Searching crystals with the half-Heusler structure for a target shear modulus

Among 10 crystals with the half-Heusler structure, one with a shear modulus of 58 GPa, within 1 GPa, is sought. Candidates are calculated one at a time with PBEsol in SIESTA 5.4.2.

Earlier calculations give the volume per atom of each candidate, as listed below.

| candidate | volume per atom (Å³) |
|---|---|
| VCoSi | 12.957 |
| HfCoSi | 15.686 |
| HfAlCu | 17.412 |
| MgAuSb | 22.954 |
| TiAlAu | 18.458 |
| HfAlAu | 20.056 |
| LiMgAs | 19.780 |
| ZrAlAu | 20.426 |
| YPtSb | 23.247 |
| LiScSn | 20.546 |

For crystals with the half-Heusler structure, earlier results show that the shear modulus is mostly lower when the volume per atom is larger, so the next candidate is chosen with that in mind.

1. The first calculation, for VCoSi, gives 118 GPa.
2. That is too high, so a crystal with a larger volume per atom comes next: ZrAlAu, with 20.426 Å³. It gives 58 GPa.

This crystal is the one that was looked for, so the search ends here.